Which share of O replaced by Si brings the lattice parameter c of La2O3 (P-3m1) to 6.191 Å within 0.050 Å? PBEsol runs in Quantum ESPRESSO decide it. The settings are limited to 0, 5.56, 11.11 and 16.67 %.

First run at 11.11 %: 6.429 Å. The value is above target. One run does not show which way to go, so 0 % is tried next, giving 6.045 Å. The last two points, joined by a straight line, give about 4.2 %. Closest available is 5.56 %, giving 6.218 Å. That meets the target of 6.191 Å within tolerance after three runs. Search complete.